**Finding the strain along [1-100] under uniaxial stress that gives MgZnO2 (R-3m) a target uniaxial stress**

The question here is at which strain along [1-100] under uniaxial stress the uniaxial stress of MgZnO2 (R-3m) reaches 2.2 GPa, within 0.4 GPa. We answer it with PBEsol calculations in VASP. Calculations are possible at -1.6, -0.8, +0.8 and +1.6 %, and at no other settings.

The first run, at +1.6 %, gives 3.7 GPa. The result so far is too high. Since more stretching needs more tensile stress, the next run moves to +0.8 %, which gives 1.9 GPa. This meets the target within the tolerance. The search took two runs in total.